This memo records a search for the strain along [100] under uniaxial stress at which W2MoO9 (Cmmm) reaches a volume per atom of 15.46 Å³, give or take 0.02 Å³. All runs use PBE in VASP. The settings open to me are -2, -1, 0, +1 and +2 %. Nothing in between can be run.

A first calculation at 0 % yields 15.34 Å³. The value so far is too low. Since stretching a crystal usually gives it more volume, I moved to +1 %, which gave 15.45 Å³. This value is acceptable, and I stopped the search.